For CN (Pnnm), we searched for the share of C replaced by Si at which the lattice parameter a equals 4.693 Å to within 0.050 Å, using r2SCAN+D3(BJ) as implemented in the unnamed plane-wave code. The setting can take only the values 0, 25, 50, 75 and 100 %, and no other values were available for the calculations.

Starting at 75 %, we obtain 4.553 Å.

This lies below the target. To learn in which direction the value changes, a second run was made at 100 %, giving 4.783 Å.

The search ends without a setting that satisfies the tolerance. Although the target of 4.693 Å falls between the results at 75 % and 100 %, both miss it by more than the tolerance. The nearer result is that of 100 %, at 4.783 Å, and interpolating linearly gives about 90 %.